We seek the share of As replaced by Sb at which KMgAs (P4/nmm) has a lattice parameter a of 4.652 Å, to within 0.010 Å. The answer comes from PBEsol calculations run in GPAW. The accessible settings are limited to 0, 25, 50, 75 and 100 %.

The search begins at 75 %, which yields 4.711 Å. Since the value is too high and one run gives no trend, a further run follows at 25 %. It gives 4.588 Å.

Drawing a straight line through the two latest points places the target near 51 %. The run is made at 50 %, the nearest available setting, and gives 4.655 Å. This meets the target of 4.652 Å within the tolerance. Three runs were needed in total.